This search goes through 11 crystals that contain indium to find one with a band gap of 3.070 eV, within 0.100 eV. The band gap is calculated with r2SCAN in VASP 6.6.1, one candidate at a time. One detail to keep in mind is that the crystal structures were relaxed with PBEsol before these calculations were made. Before starting, here is the mean atomic mass of each candidate, which is already known.

```
candidate   structure  mean atomic mass (u)
Al4InBN6           Cm                 26.47
In3AuP4          Pmmm                 83.17
AlIn6As3P4        R3m                 76.04
Y5InN6           P2/m                 53.62
YAl2InN4         Pmmm                 39.21
Sc6AlInN8       P-42m                 32.72
LiInO2       I4_1/amd                 38.44
LiIn7           P-6m2                101.34
InAlSb2         P-4m2                 96.33
ScInSeO2         P2/m                 54.15
InSn            I-4m2                116.76
```

Earlier results for crystals that contain indium show that those with a higher mean atomic mass mostly have a smaller band gap. We can use this to guide the choice. Starting with LiIn7, the calculation yields 0.000 eV. That falls short, so the next candidate is Al4InBN6, with a lower mean atomic mass of 26.47 u. Its result is 3.016 eV. This crystal matches the target, which ends the search after two runs.